Question: which of the 12 crystals of space group C2 has a Debye temperature of 638 K, within 20 K? The Debye temperature is calculated with MACE-MPA-0 in MACE, one candidate at a time. Each candidate, with its mean atomic mass, which is already known:

```
candidate     mean atomic mass (u)
ZrNbSi2Ge2                    64.3
Mg2Ge2AsP3                    45.2
SiGe7Sn2C10                   44.7
SrCaAg4O4                     62.3
ScGaSi2O7                     25.7
Sc2B2S5O                      28.8
Si3Ge5Sn2C10                  40.2
CsRbTl2Bi4O8                  99.4
CdGe2SnO7                     44.4
Al2Ag2SO3                     43.7
AuBiP2O7                      52.7
In4B2Sb3As3                   89.2
```

The choice is guided by earlier results for crystals of space group C2, in which those with a higher mean atomic mass mostly have a lower Debye temperature.

First, Al2Ag2SO3. Result: 309 K. Too low, so a crystal with a lower mean atomic mass is next: ScGaSi2O7, with mean atomic mass 25.7 u. It gives 628 K. 628 K for ScGaSi2O7 is within the tolerance. Search finished after two runs.